Search over biaxial strain in the (111) plane for a target birefringence in MgO (rock salt)

The aim is to find the biaxial strain in the (111) plane for which MgO (rock salt) has a birefringence of -0.0133, with a tolerance of 0.0010. Each run is a calculation with PBE in VASP 6.6.1. Keep in mind that runs exist for -2.4, -1.2, 0, +1.2 and +2.4 % only.

We start at 0 %, which gives 0.0000. The result is above the target. A single run does not tell us the direction, so a second one follows at +2.4 %, giving -0.0139.

With this result the target of -0.0133 is met, and the search ends. Interpolation between the runs places an exact -0.0133 at about +2.30 %.